**Tuning the lattice parameter c of H2C4SN (P2_1/c) through the pressure**

The task was to set the pressure so that H2C4SN (P2_1/c) had a lattice parameter c of 6.32 Å, within 0.04 Å. Calculations with r2SCAN+D4 in the unnamed code answered it. The available settings were 0, 1.5, 3, 4.5 and 6 GPa. No others could be used.

First we tried 0 GPa. That gave 7.02 Å.

The current value was too high. The next step followed from the fact that pressure usually shortens the lattice parameters. We chose 3 GPa. It gave 6.53 Å.

The linear estimate from the last two runs was about 4.3 GPa. The nearest setting we could use was 4.5 GPa. There the value was 6.41 Å.

Fitting a straight line to the last two points gave about 5.6 GPa. At 6 GPa, the nearest available setting, the value was 6.31 Å.

This lay within the tolerance of the target, so we stopped.